We ask at which biaxial strain in the (110) plane the volume per atom of FeNi6Pt (P4/mmm) reaches 11.37 Å³, within 0.01 Å³. We answer this with SevenNet-l3i5 calculations in SevenNet. Calculations are available only at -1, -0.5, 0, +0.5 and +1 %.

At 0 %, the first calculation yields 11.43 Å³. The current result is too high. It is known that stretching a crystal usually gives it more volume. This points to -1 %, which yields 11.31 Å³. A linear estimate from the last two runs points to about -0.50 %. We run the closest available setting, -0.5 %. This yields 11.37 Å³. It matches 11.37 Å³ within the tolerance. The search ends after three runs.

The following table records each run in the sequence in which it was carried out.

```
strain (%)  volume per atom (Å³)
0                          11.43
-1                         11.31
-0.5                       11.37
```